For Si2GeSn (P3m1), the biaxial strain in the (0001) plane is sought at which the mean nearest-neighbour distance comes to 2.4431 Å, within 0.0020 Å. Each run is a calculation with r2SCAN in VASP. The set of settings at which calculations were possible is limited to -4.5, -3, -1.5 and 0 %.

At −4.5 %, the initial run yields 2.4170 Å. The value obtained so far is too low. Since stretching a crystal usually moves its atoms apart, the next run uses −3 %, which gives 2.4312 Å. A linear estimate from the last two runs places the target near −1.7 %. The closest setting that can be used is −1.5 %, and there the value is 2.4441 Å. Since this agrees with the target of 2.4431 Å to within the tolerance, the search concludes after three runs.

All of the calculations mentioned in the preceding paragraphs are summarised below in chronological order.

```
strain (%)  mean nearest-neighbour distance (Å)
−4.5                                     2.4170
−3                                       2.4312
−1.5                                     2.4441
```